We look for a crystal with a volume per atom of 12.250 Å³, within 0.400 Å³, among 11 crystals of space group P-62m, calculating one candidate after another with r2SCAN+rVV10 in VASP 6.6.1. The candidates and their known values of mean atomic mass are these:

| candidate | mean atomic mass (u) |
|---|---|
| AlBN2 | 16.45 |
| Ti3Ir3Si2Ge | 94.34 |
| GaBN2 | 27.14 |
| YAlPd | 74.10 |
| BSbN2 | 40.15 |
| B6P5N | 19.48 |
| CaAgAs | 74.29 |
| InBN2 | 38.41 |
| Ca3Ag3AsP2 | 64.52 |
| ScBN2 | 20.95 |
| ScRuGe | 72.89 |

Earlier results for crystals of space group P-62m show that those with a higher mean atomic mass mostly have a larger volume per atom as well, which helps to guide the choice.

The search opens with ScBN2, and the result is 10.719 Å³. Too low, so we turn to a higher mean atomic mass, choosing GaBN2 (27.14 u), which gives 11.227 Å³. From the last two results, the linear estimate is a mean atomic mass of about 39.61 u. BSbN2 comes nearest among those not yet tried, with 40.15 u, and gives 12.123 Å³. This is the crystal being sought, so the search ends here.